Calculations with PBEsol in VASP 6.6.1 are used to find the biaxial strain in the (010) plane that brings the mean nearest-neighbour distance of Na6LiAgS4 (C2/m) to 2.564 Å, within 0.002 Å. Calculations can be done at -2, -1, 0, +1 and +2 % and at no other setting.

At 0 %, the first run gives 2.544 Å.

It is known that stretching a crystal usually moves its atoms apart. With the current value too low, the search continues at +1 %, which yields 2.554 Å.

A linear estimate from the last two runs puts the target at about +2.0 %. The nearest available setting, +2 %, gives 2.564 Å.

This agrees with 2.564 Å to within the tolerance, and the search is complete.